Using SIESTA at the PBEsol level, I search for the biaxial strain in the (100) plane that brings the band gap of GeO2 (rutile) to 1.177 eV, with a tolerance of 0.030 eV. The structures used here had been relaxed beforehand with r2SCAN, a different method. For this question I was limited to -1, 0, +1 and +2 %.

I begin at 0 %, where I find 1.408 eV. This is too high, and a single run does not show which direction to take, so I run a second calculation at −1 %. It gives 1.600 eV. A linear estimate from the last two points gives about +1.2 %. I therefore run at +1 %, the nearest available setting, and get 1.256 eV. The last step went in the right direction but not far enough, so I continue to +2 %. This gives 1.129 eV. No setting met the target. The target of 1.177 eV lies between the results for +1 % and +2 %, which are neighbouring settings, but neither result is within the tolerance. The closest is +2 %, with 1.129 eV. A linear interpolation between the two suggests the target would be reached at about +1.6 %.